### Finding the right strain along [001] under uniaxial stress for a chosen band gap in Al3GaO6 (Cm)

At what strain along [001] under uniaxial stress does the band gap of Al3GaO6 (Cm) reach 3.81 eV, to within 0.01 eV? Calculations with PBEsol in VASP answer the question. Any answer has to come from a short list, since runs are available at -0.8, 0, +0.8 and +1.6 % and nowhere in between.

A first calculation at +0.8 % comes out at 3.77 eV.

The result lies below the target. To learn which way to move, we need a second point, so the next run is at 0 %. It comes out at 3.81 eV.

That settles it: 0 % gives 3.81 eV, close enough to 3.81 eV, after two runs.